A formation energy of −0.5144 eV/atom, to within 0.0200 eV/atom, is the aim of a search among 10 crystals that contain gallium. Candidates are calculated one at a time with PBE+D3 in GPAW. The table below lists the mean nearest-neighbour distance of the candidates as known from earlier calculations.

| candidate | structure | mean nearest-neighbour distance (Å) |
|---|---|---|
| AlGa4P5 | Imm2 | 2.38 |
| GaInAs2 | R3m | 2.52 |
| AlGa2InSb4 | Pm | 2.69 |
| GaInSe2 | P-6m2 | 2.56 |
| GaS | P6_3mc | 2.36 |
| GaInAs2 | P-4m2 | 2.54 |
| Ga3InSb4 | P-43m | 2.70 |
| GaSe | P6_3mc | 2.47 |
| AlGa2InAs4 | Pm | 2.49 |
| GaAlN2 | P3m1 | 1.92 |

Earlier results for crystals that contain gallium indicate that a larger mean nearest-neighbour distance mostly comes with a higher formation energy, and the candidates are chosen with this in mind.

The first candidate is GaInAs2 (R3m), for which a formation energy of −0.2804 eV/atom is obtained.

Too high a value is obtained, so the search moves to a smaller mean nearest-neighbour distance. For GaS, with 2.36 Å, the result is −0.7334 eV/atom.

With a straight line through the last two results, the target is placed at a mean nearest-neighbour distance of about 2.44 Å. Of the candidates left, GaSe is nearest, at 2.47 Å, and the result is −0.6097 eV/atom.

Too low a value is obtained, so the search moves to a larger mean nearest-neighbour distance. For AlGa2InAs4, with 2.49 Å, the result is −0.3493 eV/atom.

The search was stopped after four runs. A mean nearest-neighbour distance between 2.47 Å and 2.49 Å is indicated for the wanted crystal, but none of the remaining candidates lies in that interval. The nearest value, −0.6097 eV/atom, was found for GaSe.